### Search over biaxial strain in the (001) plane for a chosen maximum atomic spin moment of MnFeNi2 (I-4m2)

Target: a maximum atomic spin moment of 3.105 μB for MnFeNi2 (I-4m2), within 0.004 μB. Setting varied: biaxial strain in the (001) plane. Each run is calculated with PBEsol in VASP. The set of permitted settings is limited to 0, +1.2, +2.4 and +3.6 %.

The first run, at 0 %, gives 3.040 μB.

With the first run at an end of the range and its value too low, only one direction is left to explore. The workflow continues with +1.2 %: 3.074 μB.

Drawing a straight line through the last two results puts the target near +2.3 %. The next run uses +2.4 % and gives 3.106 μB.

The result matches the target 3.105 μB within the tolerance, so no further runs are needed.

The following table records every run in the sequence in which it was carried out.

| strain (%) | max. spin moment of an atom (μB) |
|---|---|
| 0 | 3.040 |
| 1.2 | 3.074 |
| 2.4 | 3.106 |